### Volume per atom of Ga3As2P (P6_3mc) as a function of biaxial strain in the (10-10) plane

Goal of this search: a volume per atom of 22.792 Å³ for Ga3As2P (P6_3mc), with a tolerance of 0.040 Å³. The setting varied is biaxial strain in the (10-10) plane. Calculations use PBE in GPAW 26.7.0. We may pick from -0.8, 0, +0.8 and +1.6 %. No other setting can be run.

The first run, at 0 %, gives 23.047 Å³.

Here the result is too high. It is known that stretching a crystal usually gives it more volume. Following this, we try -0.8 %. It yields 22.783 Å³.

This is within the tolerance. The search ends.

Exactly 22.792 Å³ lies at about -0.773 %, interpolated between runs.